The task: among 10 crystals that contain sodium, find one with a minimum direct gap of 4.68 eV, within 0.10 eV. Each candidate takes a WC calculation in FLEUR MaX-R8.1, run one after another. Before these calculations, the structures had been relaxed with a different method, LDA. This table lists the known mean atomic mass of each candidate.

| candidate | mean atomic mass (u) |
|---|---|
| NaYAsBr (R3m) | 66.68 |
| Na2S (antifluorite) | 26.01 |
| Na4BrCl3 (Pmmm) | 34.78 |
| NaTaO3 (cubic perovskite) | 50.39 |
| NaTlF4 (R-3m) | 50.56 |
| NaGaF4 (R-3m) | 28.12 |
| NaInF4 (R-3m) | 35.63 |
| NaTaSO2 (P4/mmm) | 53.60 |
| NaYF4 (R-3m) | 31.31 |
| Na2Mg3Te4 (P-43m) | 69.92 |

We can use a trend from earlier results: in crystals that contain sodium, a higher mean atomic mass usually comes with a smaller minimum direct gap.

First comes NaYAsBr: 2.06 eV.

Since the value is too low, the next candidate has a lower mean atomic mass: NaInF4 with 35.63 u, giving 4.68 eV.

This is the crystal we were looking for.